The aim here is to find at which strain along [110] under uniaxial stress the density of FeNi3 (I4/mmm) comes to 8.62 g/cm³, within 0.01 g/cm³. I answer this with PBE calculations in VASP 6.6.1. Calculations can be carried out only at the following settings: -0.75, 0, +0.75 and +1.5 %.

I started the search at 0 %, which gave 8.68 g/cm³. The value obtained so far was too high. Since stretching a crystal usually lowers its density, I chose +1.5 % as the next setting, which gave 8.62 g/cm³. This lies within the tolerance around the target of 8.62 g/cm³, so I ended the search after two runs.